To find the pressure that gives SiO2 (P6_222) a band gap of 7.415 eV (within 0.010 eV), I ran VASP 6.6.1 with HSE06 at several settings. The structures were relaxed with PBE before these calculations. We can only run it at 0, 2.5, 5 and 10 GPa.

The starting point was 0 GPa, which gave 7.255 eV. The first run used a setting at one end of the range, and its value was too low. So only settings on one side are left. Next I tried 2.5 GPa. It gives 7.340 eV.

A straight line through the two latest results hits the target near 4.7 GPa. The nearest setting is 5 GPa, and there the result was 7.410 eV. This lies within the tolerance of the target. The search took three runs.